The question is at which biaxial strain in the (0001) plane the volume per atom of ZrPCl (P3m1) reaches 22.164 Å³, within 0.060 Å³. Calculations with PBE+D3(BJ) in GPAW answer it. Calculations are available only at -1.6, -0.8, 0, +0.8 and +1.6 %, so the answer must be chosen from these settings.

In the first run, at 0 %, the value obtained is 22.764 Å³. The value so far is too high. Since stretching a crystal usually gives it more volume, the next run uses -1.6 %, which gives 22.191 Å³. With this result inside the tolerance, the search stops.